# Screening of sodium vacancies for a target defect formation energy

Calculations with PBE in Quantum ESPRESSO are used to find, among 10 sodium vacancies, a crystal whose defect formation energy equals 1.90 eV to within 0.20 eV. Only one candidate is calculated at a time. Earlier calculations provide the outward shift of the neighbours of every candidate, as summarised in the table below.

```
candidate  crystal structure                                       defect  mean outward shift of neighbours (Å)
Na5Ag3O4              I4/mmm  Na vacancy (10-fold site), cell of 23 atoms                                   0.1
NaBr               rock salt                 Na vacancy, cell of 31 atoms                                   0.1
NaCd3                  Fm-3m                 Na vacancy, cell of 31 atoms                                  -0.3
Na2CaOF2              P4/mmm                 Na vacancy, cell of 23 atoms                                   0.1
NaLiO               P6_3/mmc                 Na vacancy, cell of 23 atoms                                  -0.1
NaBi                  P4/mmm                 Na vacancy, cell of 31 atoms                                  -0.1
NaLiNb2O6                 R3                 Na vacancy, cell of 39 atoms                                   0.1
Na2AuAs                 Cmcm                 Na vacancy, cell of 31 atoms                                  -0.1
NaCrSeS                  R3m                 Na vacancy, cell of 27 atoms                                   0.0
NaLiPt4                F-43m                 Na vacancy, cell of 23 atoms                                  -0.1
```

The choice of the next candidate was guided by earlier results for sodium vacancies, according to which the defect formation energy mostly rises with the outward shift of the neighbours.

The calculation for the Na vacancy in Na2AuAs, chosen as the first candidate, gives 1.61 eV.

As the value falls short of the target, a candidate with a larger outward shift of the neighbours is chosen, namely the Na vacancy in NaCrSeS (0.0 Å), which yields 1.96 eV.

This crystal is thus the one sought, and no further candidates were calculated. In total, two runs were made.